The aim here is to find the biaxial strain in the (001) plane for which CdO (rock salt) has a volume per atom of 12.91 Å³, to within 0.03 Å³. Calculations were carried out with VASP 6.6.1 at the r2SCAN level. Runs are available at -2, -1, 0, +1 and +2 % and at no other settings.

The first run, at +2 %, gives 13.46 Å³. Given that stretching a crystal usually gives it more volume, and that the value found so far is too high, the search continues at 0 %. The result there is 13.18 Å³. A linear estimate based on the last two points places the target near -1.9 %. We therefore ran at -2 %, the closest setting available, and obtained 12.93 Å³. This lies within the tolerance, and the search ends here.